The question addressed here is what thickness of a film with (110) faces gives HgSe (zinc blende) an electron affinity of 4.45 eV, within 0.04 eV. It is answered by a sequence of HSE06 calculations in VASP. The crystal structures had been relaxed with PBE before these calculations were performed. Calculations are available only at the following settings: 4.4, 6.6, 8.9 and 11.1 Å.

The initial setting is 11.1 Å, and the corresponding result is 4.87 eV. At the extreme setting used first, the value was too high. This leaves only the settings on one side to be tried. The run at 8.9 Å gives 4.60 eV. The change went the right way but fell short of the target. The setting is therefore moved further, to 4.4 Å, where the result is 4.03 eV. With the target enclosed by the runs at 4.4 Å and 8.9 Å, the following calculation is made at the intermediate setting 6.6 Å, giving 4.48 eV. The run at 6.6 Å, giving 4.48 eV, satisfies the target of 4.45 eV. In all, four runs were made.